## Worked solution: a target net spin moment per atom among films with (010) faces

I search 14 films with (010) faces for a net spin moment per atom of 1.7 μB, allowing 0.1 μB. One candidate at a time, I compute the net spin moment per atom with PBE in VASP 6.6.1. Here is the density of states near the Fermi level of each candidate as known from earlier calculations.

```
candidate	crystal structure	film	DOS within 0.2 eV of the Fermi level (states/eV per atom)
TiRuO4(010)	Cmmm	10.0 Å	0.48
CoNi2Pd(010)	C2/m	3.9 Å	1.55
Fe3Co2Ni(010)	Cmmm	17.5 Å	0.98
Fe3Ni2(010)	Fmmm	5.7 Å	1.16
AlCo(010)	C2/m	5.8 Å	1.00
FeNi(010)	Cmmm	21.5 Å	0.82
FeCo(010)	Amm2	8.0 Å	0.94
Nb5Mn3Fe2(010)	–	11 Å, Fe at the surface	1.04
Ti2CrN3(010)	Immm	6.3 Å	0.36
Li2CrO3(010)	Cc	12.7 Å	0.36
ZrHfTi2Si4(010)	–	10 Å, Zr at the surface	0.64
TaNi2Pd2Si2Ge(010)	–	12 Å, Ta at the surface	0.59
CoNiF4(010)	Cmmm	6.7 Å	1.11
CrSb2(010)	Pnnm	3.4 Å	1.02
```

Earlier results for films with (010) faces show that those with a higher density of states near the Fermi level mostly have a larger net spin moment per atom. I use this to choose the next candidate.

I start with Fe3Co2Ni(010), whose net spin moment per atom comes out as 2.1 μB. To bring the value down I need a lower density of states near the Fermi level, so I calculate FeCo(010) (0.94 states/eV per atom) and find 2.2 μB. The result for FeCo(010) moved away from the target, against the rule of thumb. So the density of states near the Fermi level is not all that counts, and I continue the search. To bring the value down I need a lower density of states near the Fermi level, so I calculate ZrHfTi2Si4(010) (0.64 states/eV per atom) and find 0.1 μB. Linear estimate: a density of states near the Fermi level of about 0.87 states/eV per atom. Among the remaining crystals FeNi(010) is closest, with 0.82 states/eV per atom, and I find 1.7 μB. This crystal is the answer, and I need no further candidates.